**Exercise: choosing among crystals of space group P3m1 that contain carbon by elastic constant C13**

Task: search 14 crystals of space group P3m1 that contain carbon for an elastic constant C13 of 163 GPa within 6 GPa, running PET-OMat-S in UPET 0.3.1 for one candidate at a time. From earlier calculations, the candidates have the following values of formation energy.

| candidate | formation energy (eV/atom) |
|---|---|
| Si2Sn3C3 | 0.6074 |
| ZrNb3C2N2 | -0.9101 |
| V4MoAs4C | -0.3028 |
| Ta3Mo3Si2C4 | -0.3878 |
| Zr2VCN2 | -1.2822 |
| VMoC | -0.3520 |
| ZrMoCN | -0.7458 |
| Si4GeC | 0.2886 |
| WMoC | -0.0748 |
| ZrWC | -0.3879 |
| V3WSi2C2 | -0.4334 |
| TiGe3C4 | 0.2748 |
| ZrHf2B2C | -0.5966 |
| VSi5C6 | -0.1466 |

Use the trend found earlier for crystals of space group P3m1 that contain carbon: a higher formation energy mostly means a lower elastic constant C13.

1. First, Si4GeC. Its elastic constant C13 comes out as 54 GPa.
2. To bring the value up, we choose a lower formation energy. ZrMoCN has -0.7458 eV/atom and gives 156 GPa.
3. By a straight line through the last two points, the target needs a formation energy near -0.8168 eV/atom. ZrNb3C2N2, with -0.9101 eV/atom, is closest among the rest and yields 165 GPa.

The search ends here: this crystal is the one sought, after three runs.